From a set of 14 crystals of space group Cm, a crystal with a minimum direct gap of 2.8 eV is sought, with a tolerance of 0.1 eV. The minimum direct gap is computed for one candidate at a time using r2SCAN+D3(BJ) in VASP. The crystal structures used in these calculations had previously been relaxed with PBE+D3(BJ).

For all candidates, the mean atomic mass is available in advance. The values are as follows.

```
candidate     mean atomic mass (u)
BiSbCl                      122.06
In4Se3S                      91.03
Bi2Sb2Te3Se3                128.12
CdSnO2                       65.78
AlSb2AsP2                    67.90
GaInSeS                      73.89
BiSbI                       152.55
Sb4Te3S3                     96.60
SiGe5P6                      48.09
GeSnSe3S                     76.72
Bi2Sb2Te3S3                 114.05
MgSnO2                       43.75
AlGaIn4Se3S3                 74.09
BiSbBr                      136.88
```

For crystals of space group Cm, previous results indicate that the minimum direct gap is mostly smaller where the mean atomic mass is higher. The next candidate is chosen on this basis.

The first calculation is carried out for GaInSeS and yields a minimum direct gap of 1.8 eV.

As the result is too low, a candidate with a lower mean atomic mass is taken next. For MgSnO2 (43.75 u), the calculation gives 2.8 eV.

With this result the search is complete after two runs. The crystal matches 2.8 eV within the tolerance.